# Screening crystals that contain titanium for a prescribed longitudinal speed of sound

The question to be answered is which of 11 crystals that contain titanium has a longitudinal speed of sound of 5.092 km/s, within 0.100 km/s. The longitudinal speed of sound is calculated for one candidate at a time with PBEsol in CP2K.

Earlier calculations provide the mean nearest-neighbour distance for every candidate, as given in the following table.

| candidate | structure | mean nearest-neighbour distance (Å) |
|---|---|---|
| TiTc | CsCl type | 2.660 |
| TiRe | CsCl type | 2.671 |
| TiPd3 | Cu3Au type | 2.741 |
| TiAlNi2 | Heusler | 2.526 |
| HfTiC2 | P4/mmm | 2.231 |
| KLaTi2O6 | Fm-3m | 2.108 |
| BaTiO3 | cubic perovskite | 2.164 |
| TiPt3 | Cu3Au type | 2.759 |
| HfTiSe4 | Pc | 2.511 |
| TiNi3 | Cu3Au type | 2.515 |
| PbTiO3 | cubic perovskite | 2.134 |

Earlier results for crystals that contain titanium show that those with a larger mean nearest-neighbour distance mostly have a lower longitudinal speed of sound. This is used to guide the choice of the next candidate.

1. The search is begun with KLaTi2O6, for which 8.182 km/s is obtained.
2. This is too high, so a crystal with a larger mean nearest-neighbour distance is taken next: TiPd3, whose mean nearest-neighbour distance is 2.741 Å. It gives 5.803 km/s.
3. The value lies above the target. A candidate with a larger mean nearest-neighbour distance is therefore needed, and TiPt3, with 2.759 Å, is calculated, giving 5.026 km/s.

This crystal meets the target within the tolerance, and no further candidates are examined after three runs.